Target: a density of states near the Fermi level of 0.9 states/eV per atom, give or take 0.1 states/eV per atom. Candidates: 8 crystals that contain niobium. Method: PBEsol in ABINIT 10.8.3, one crystal per run. Earlier calculations give the mean nearest-neighbour distance for each candidate, as follows.

```
candidate  structure  mean nearest-neighbour distance (Å)
NbMoSi         P-62m                                 2.55
Ti3NbN4         Cmmm                                 2.11
NbN        rock salt                                 2.19
TaNbMo2C2       P3m1                                 2.13
Nb4Al3        P6/mmm                                 2.61
TaNb3          Fm-3m                                 2.84
Nb3MoN4        P-6m2                                 2.18
NbB2          P6/mmm                                 2.00
```

For crystals that contain niobium, earlier results point one way: a larger mean nearest-neighbour distance mostly comes with a higher density of states near the Fermi level. The choice of candidate follows this.

1. NbN first. Its density of states near the Fermi level is 0.5 states/eV per atom.
2. Too low, so we go to a larger mean nearest-neighbour distance: NbMoSi (2.55 Å), which gives 0.4 states/eV per atom.
3. That is further off, although the mean nearest-neighbour distance of NbMoSi pointed the other way. So the mean nearest-neighbour distance is only a guide. The search continues. Since that is too low, we pick a crystal with a larger mean nearest-neighbour distance, namely TaNb3 at 2.84 Å. It gives 1.4 states/eV per atom.
4. A linear estimate puts the required mean nearest-neighbour distance at about 2.69 Å. Among the remaining crystals Nb4Al3, at 2.61 Å, is nearest. Its result is 0.9 states/eV per atom.

That matches the target of 0.9 states/eV per atom, so this crystal is the one, found after four runs.